In this exercise we ask at which share of Mg replaced by Zn the lattice parameter a of MgO (rock salt) reaches 4.310 Å, within 0.003 Å. We answer the question with PBE calculations in GPAW. The calculations in this exercise can only be run at the following settings: 0, 25, 50 and 75 %.

As a starting point we take 25 %, and the result is 4.274 Å.

This is too low, and from a single run we cannot tell which way to go, so we make a second run at 75 %. It gives 4.310 Å. At 75 % the result of 4.310 Å lies within the tolerance, and after two runs the search is complete.